Finding the isotropic strain that gives Cu3N (Pm-3m) a target pressure

This brief looks for the isotropic strain at which Cu3N (Pm-3m) has a pressure of -6.3 GPa, to within 0.4 GPa. The calculations use PBEsol and are run with the unnamed plane-wave code. For reference, the available settings are +0.6, +1.2, +1.8, +2.4 and +3 %, and no others.

The first run, at +0.6 %, gives -2.3 GPa.

The value so far is too high. Since compressing the lattice raises the pressure, the next run moves to +1.8 %, which gives -6.3 GPa.

With this, the target of -6.3 GPa is reached within the tolerance, and no further runs are needed.